Minimum direct gap across crystals that contain sodium: looking for a match to the target

Which of 8 crystals that contain sodium has a minimum direct gap of 0.741 eV, within 0.100 eV? The minimum direct gap was calculated with PW91 in VASP, one candidate at a time. Structures were relaxed with PBEsol first, and the properties were then calculated on those fixed structures with a different method.

The candidates are listed below together with their mean atomic mass, which was already available.

| candidate | mean atomic mass (u) |
|---|---|
| NaS (P6_3/mmc) | 27.52 |
| NaZnSiHO4 (P2_12_12_1) | 22.68 |
| NaScZn4N4 (P2/m) | 38.55 |
| Na2TaNbO6 (R-3) | 41.58 |
| NaLiBi2O6 (R3) | 54.39 |
| Na4TiP2O9 (Cmme) | 21.61 |
| Na2Li3F5 (I4/mmm) | 16.18 |
| NaS (P-62m) | 27.52 |

Among crystals that contain sodium, a higher mean atomic mass has mostly gone with a smaller minimum direct gap in earlier results, and the search uses this. The first candidate is NaScZn4N4, whose minimum direct gap comes out at 0.938 eV. The result lies above the target. We therefore moved to a higher mean atomic mass and tried Na2TaNbO6 (41.58 u), which gives 2.345 eV. With Na2TaNbO6 the value went the wrong way, contrary to the rule of thumb. Clearly the mean atomic mass does not decide everything, and the search goes on. Since the value is too high, the next candidate should have a higher mean atomic mass. That is NaLiBi2O6, at 54.39 u, and it yields 0.723 eV. That settles it. This crystal is the one looked for, after three runs in total.